The search covers 9 crystals of space group Cm and seeks a net spin moment per atom of 0.487 μB, within 0.020 μB, using PBE in SIESTA for one candidate after another. The table below lists the volume per atom for each candidate, taken from earlier calculations.

| candidate | volume per atom (Å³) |
|---|---|
| Cs2Fe2I3Cl3 | 34.9 |
| NaLiVO2 | 12.6 |
| Ba2FeNiF8 | 15.4 |
| Ta2AlCo8Ir | 12.4 |
| MnH4BrClO2 | 14.5 |
| Cd2FeAgTe4 | 33.4 |
| ZrCrCN | 10.8 |
| HfTiNbVO8 | 12.8 |
| HfCrCN | 10.7 |

For crystals of space group Cm, earlier results link a larger volume per atom to a larger net spin moment per atom in most cases. The choice of the next candidate follows this trend. A calculation for Cd2FeAgTe4, the first candidate, gives a net spin moment per atom of 0.529 μB. Since the value lies above the target, the search picks Ba2FeNiF8, whose volume per atom of 15.4 Å³ is smaller. It gives 0.500 μB. With this match, the search concludes after two runs.